### Search for a target maximum zone-centre phonon frequency without LO shift among crystals of space group P4/mbm

Which of 12 crystals of space group P4/mbm has a maximum zone-centre phonon frequency without LO shift of 780 cm⁻¹, within 10 cm⁻¹? To answer this, the maximum zone-centre phonon frequency without LO shift is computed with PBEsol, using the unnamed code, for one candidate at a time.

The following table summarizes the bulk modulus of the candidates, as obtained in earlier calculations.

| candidate | bulk modulus (GPa) |
|---|---|
| Ti2TaSi2 | 177.10 |
| Cr3B2 | 321.40 |
| BaSe3 | 47.74 |
| TiTa2Si2 | 204.96 |
| Zr2TiSi2 | 146.72 |
| Ti2IrSi2 | 195.28 |
| Zr2NbSi2 | 162.55 |
| Ti2WSi2 | 192.90 |
| Th3Al2 | 70.37 |
| Ti2MoGe2 | 171.75 |
| La2Ni2Sn | 79.35 |
| Zr2TaSi2 | 168.38 |

In earlier results for crystals of space group P4/mbm, those with a higher bulk modulus mostly had a higher maximum zone-centre phonon frequency without LO shift. The search relies on this trend when choosing candidates. The first calculation is made for La2Ni2Sn and yields 147 cm⁻¹. The result lies below the target, so the search turns to Cr3B2, whose bulk modulus of 321.40 GPa is higher. Its calculated value is 778 cm⁻¹. This crystal meets the target of 780 cm⁻¹ within the tolerance, and the search ends after two runs.